We have 10 films with (010) faces and want the one with a work function of 4.83 eV, allowing 0.03 eV. The work function is calculated with LDA in the unnamed plane-wave code for one candidate at a time. Earlier calculations give the mean nearest-neighbour distance of each candidate, listed in the table below.

\begin{tabular}{lrrr}
\hline
candidate & crystal structure & film & mean nearest-neighbour distance (Å) \\
\hline
FeCoNi(010) & Imm2 & 3.5 Å & 2.35 \\
Hf2V2SO7(010) & – & 13 Å, S at the surface & 1.97 \\
Ta10Ge2As3P5(010) & – & 8 Å, Ge at the surface & 2.50 \\
WMoSi4(010) & Cmmm & 11.7 Å & 2.53 \\
Ta10Bi2As3P5(010) & – & 8 Å, Bi at the surface & 2.54 \\
Ir5Ru(010) & C2/m & 4.0 Å & 2.52 \\
CsK4(010) & C2/m & 11.0 Å & 4.38 \\
AlCu(010) & C2/m & 4.0 Å & 2.45 \\
FeCo2Pt(010) & C2/m & 7.7 Å & 2.40 \\
Ti6C5N(010) & C2/m & 9.0 Å & 2.05 \\
\hline
\end{tabular}

We pick candidates with one trend in mind. In earlier results for films with (010) faces, a larger mean nearest-neighbour distance mostly came with a smaller work function.

First we calculate CsK4(010) and obtain 2.44 eV. That is too low, so the next candidate should have a smaller mean nearest-neighbour distance: Ta10Ge2As3P5(010), with 2.50 Å. It gives 4.86 eV. That meets the target of 4.83 eV within the tolerance, so this is the crystal we wanted.